Picking from films with (11-20) faces that contain arsenic the crystal closest to a target ionisation energy

Question: which of 10 films with (11-20) faces that contain arsenic has an ionisation energy of 5.41 eV, within 0.02 eV? We calculate the ionisation energy with PBEsol in Quantum ESPRESSO, one candidate at a time. Before these calculations, the structures had been relaxed with PBE. Here is the band gap of each candidate, known from earlier calculations:

| candidate | crystal structure | film | band gap (eV) |
|---|---|---|---|
| Al5B5As8P2(11-20) | – | 9 Å, P at the surface | 0.346 |
| Al5B5Sb2As8(11-20) | – | 9 Å, Sb at the surface | 0.383 |
| GaInAsP(11-20) | P3m1 | 4.1 Å | 1.850 |
| AlBAs2(11-20) | – | 9 Å, As at the surface | 0.391 |
| AlGaAsN(11-20) | P3m1 | 5.4 Å | 0.434 |
| Al2Ga2InAs5(11-20) | R3m | 4.1 Å | 1.693 |
| AlB2AsP2(11-20) | P3m1 | 7.0 Å | 0.712 |
| Al2BAs3(11-20) | P3m1 | 7.7 Å | 0.809 |
| Al2AsP(11-20) | R3m | 6.0 Å | 0.301 |
| AlAs(11-20) | wurtzite | 10.1 Å | 1.498 |

Earlier results on films with (11-20) faces that contain arsenic link the two properties. Where the band gap is larger, the ionisation energy is mostly higher as well, and this guides which candidate to try.

The first run, for AlAs(11-20), gives 5.46 eV. Above target. Next is AlB2AsP2(11-20), with a smaller band gap of 0.712 eV. Result: 5.41 eV. That settles it. This crystal is the one looked for.